Calculations with HSE06 in VASP are used, one candidate at a time, to find which of 9 films with (110) faces reaches an ionisation energy of 5.9 eV, allowing 0.1 eV. Before these calculations, each structure was relaxed with LDA.

Values of the band gap from earlier calculations are available for all candidates and are shown below.

```
candidate,crystal structure,film,band gap (eV)
ZnSe(110),zinc blende,11.8 Å,3.02
InSb(110),zinc blende,6.8 Å,0.62
Zn2Ge2BiAs3(110),–,"8 Å, Bi at the surface",0.62
ScInN2(110),P4/mmm,4.5 Å,0.82
BeSe(110),zinc blende,3.6 Å,4.40
CuAsN2(110),I-42d,9.6 Å,0.52
Cs2NaScF6(110),Fm-3m,12.1 Å,7.79
InAlN2(110),I-42d,6.6 Å,2.16
Zn2Ge2As3P(110),–,"8 Å, P at the surface",1.03
```

Earlier results for films with (110) faces point to a tendency for the ionisation energy to be higher when the band gap is larger, and the search makes use of this.

The crystal Zn2Ge2BiAs3(110) comes first, and its ionisation energy turns out to be 4.7 eV. The value is too low, which points to a larger band gap. The next choice, InAlN2(110) at 2.16 eV, yields 5.9 eV. This meets the target of 5.9 eV within the tolerance, so this crystal is the match, after two runs.